Calculations with revTPSS in VASP are used to find which of 12 crystals of two elements has a maximum zone-centre phonon frequency without LO shift of 262.85 cm⁻¹ to within 20.00 cm⁻¹, treating one candidate at a time. The candidates are listed below together with their mean atomic mass, which is known in advance.

```
candidate           mean atomic mass (u)
LuTe (rock salt)                   151.3
RuSi2 (fluorite)                    52.4
SiGe (zinc blende)                  50.4
CdS (wurtzite)                      72.2
GePb (zinc blende)                 139.9
BeNi (CsCl type)                    33.9
ZrN (rock salt)                     52.6
HfO2 (P4_2/nmc)                     70.2
GaAs (zinc blende)                  72.3
YSb (rock salt)                    105.3
TiC (rock salt)                     29.9
ScN (rock salt)                     29.5
```

Earlier results for crystals of two elements show that those with a higher mean atomic mass mostly have a lower maximum zone-centre phonon frequency without LO shift. This guides the choice of candidates.

The search starts with HfO2, for which the calculation gives 666.95 cm⁻¹.

Because the result lies above the target, the choice falls on a crystal with a higher mean atomic mass, namely LuTe (151.3 u). The calculated value is 153.45 cm⁻¹.

The straight line defined by the two most recent results reaches the target at a mean atomic mass near 134.0 u. Accordingly, GePb is calculated next, its mean atomic mass of 139.9 u being the closest among those left. The result is 178.60 cm⁻¹.

A linear estimate through the last two points indicates a mean atomic mass of about 101.7 u for the target. The remaining candidate nearest to this is YSb, at 105.3 u, which gives 167.52 cm⁻¹.

The result for YSb moved away from the target, contrary to the rule of thumb, which shows that the mean atomic mass is not the only factor. The search continues. As the value is too low, a candidate with a lower mean atomic mass is selected, namely GaAs, with 72.3 u. Its result is 259.95 cm⁻¹.

This satisfies the tolerance, so the crystal is the one sought. The search required five runs in total.